The task is to find the strain along [1-100] under uniaxial stress that brings the mean nearest-neighbour distance of Ga4TeSe3 (P3m1) to 2.4888 Å, within 0.0004 Å. Calculations with PBE+D3(BJ) in GPAW 26.7.0 answer it. At present the workflow accepts just the settings -1.5, -0.75, 0, +0.75 and +1.5 %.

At 0 %, the first calculation yields 2.4920 Å.

The result so far is too high. Since stretching a crystal usually moves its atoms apart, the search moves to -0.75 %, which gives 2.4887 Å. This is within the tolerance, so the search ends.